A band gap of 1.9 eV, with a tolerance of 0.1 eV, is to be found among 11 crystals of space group Cmcm. Each candidate is calculated separately with PBE in CP2K 2026.2. The crystal structures had been relaxed beforehand with PBEsol, a different method from the one used here. Already known for each candidate is the mean atomic mass, as listed here:

```
candidate	mean atomic mass (u)
Re3B	142.36
Y2TlCuS4	71.75
RbAuO2	78.61
WC	97.93
VSe	64.96
MgTi2O5	25.00
KH2ClO	18.51
Rh3Te2	112.79
ZrGe2	78.83
La3ReO8	60.91
Ta3N5	76.61
```

Earlier results for crystals of space group Cmcm indicate that those with a higher mean atomic mass mostly have a smaller band gap, and the choice was guided by this. VSe was calculated first and gives 0.5 eV. The value is too low. A candidate with a lower mean atomic mass, KH2ClO at 18.51 u, was calculated next and yields 5.3 eV. The linear estimate based on the last two points gives a mean atomic mass of about 51.41 u. Among the candidates not yet calculated, La3ReO8 is closest at 60.91 u. It gives 1.9 eV. This is therefore the crystal that was being looked for, with the target of 1.9 eV met within tolerance.